## Identification of a crystal with a prescribed band gap among crystals that contain silicon

Calculations with G0W0@PBEsol in VASP are used to find, among 13 crystals that contain silicon, a crystal whose band gap equals 1.5 eV to within 0.3 eV. Only one candidate is calculated at a time. The crystal structures were relaxed beforehand with PBEsol.

The mean atomic mass of each candidate is already known and is listed in the following table.

```
candidate      structure  mean atomic mass (u)
TiSiO4              Cmmm                    23
SiGeN2O               Cm                    29
ZnCdSiGeO6            R3                    37
Si3GeC4             P3m1                    26
HfPtSi      half-Heusler                   134
Hf2SiGeO8          P-4m2                    49
Ti2Pt2SiGe         P-4m2                    98
Zr3SiO8            P-43m                    36
SiO2              P3_121                    20
Ni2Si       antifluorite                    48
Si3GeO8             C2/m                    24
SiGe2               Imm2                    58
Si2CO6              C222                    18
```

In earlier results for crystals that contain silicon, the mean atomic mass and the band gap mostly change in opposite directions. This relation, limited to crystals that contain silicon, served as a guide in the search.

The search is started with Hf2SiGeO8, which gives 5.0 eV.

A crystal with a higher mean atomic mass is required because the result lies above the target. Ti2Pt2SiGe, with a mean atomic mass of 98 u, is calculated next and gives 1.3 eV.

As this value lies within the tolerance of the target, the search among the crystals was concluded with this candidate.